To determine at which biaxial strain in the (001) plane the density of W3Si5Ge (Fmm2) comes to 10.12 g/cm³ (within 0.04 g/cm³), we performed a series of PBEsol calculations with the unnamed plane-wave code. Runs can be carried out only at 0, +1.5, +3 and +4.5 %, with no intermediate settings.

At 0 %, the initial run returns 10.36 g/cm³. So far the value is too high. It is known that stretching a crystal usually lowers its density, and the search therefore continues with +1.5 %, for which we obtain 10.11 g/cm³. The value is within the tolerance, which ends the search.